### Longitudinal speed of sound across crystals of space group R3m: search for a target value

The goal is a longitudinal speed of sound of 8.6 km/s, with a tolerance of 0.1 km/s. We go through 9 crystals of space group R3m one at a time and calculate the longitudinal speed of sound with SevenNet-0 in SevenNet.

We already know the mean atomic mass of each candidate. The values follow.

| candidate | mean atomic mass (u) |
|---|---|
| ZnCd4Te4Se | 110.44 |
| Al4SbAs2P | 51.31 |
| MgZnSe2 | 61.91 |
| YAlO3 | 32.78 |
| Ga5SbP2N2 | 56.03 |
| TaNbC | 95.29 |
| Hf2PC | 99.99 |
| GaIn4AsP4 | 72.78 |
| Al4InN5 | 29.28 |

The search draws on earlier results for crystals of space group R3m, which show that a higher mean atomic mass mostly comes with a lower longitudinal speed of sound.

A calculation on Al4SbAs2P opens the search and returns 5.3 km/s. This is too low, so the next candidate has a lower mean atomic mass: Al4InN5, at 29.28 u. It gives 8.5 km/s. With this result, the crystal matches the target, and the search finishes.